We look for the strain along [111] under uniaxial stress that brings the volume per atom of Ni2AgSn (Heusler) to 13.653 Å³, within 0.020 Å³, using LDA calculations in CP2K 2026.2. The accessible settings are limited to -3, -1.5, 0, +1.5 and +3 %.

A first run at +1.5 % yields 13.831 Å³. So far the value is too high, and stretching a crystal usually gives it more volume. Hence the next run uses 0 %. Result: 13.747 Å³. By a straight line through the last two points, the target lies at about -1.7 %. -1.5 % is nearest and gives 13.660 Å³. This lies within the tolerance of the target, so no further run is needed. Total: three runs.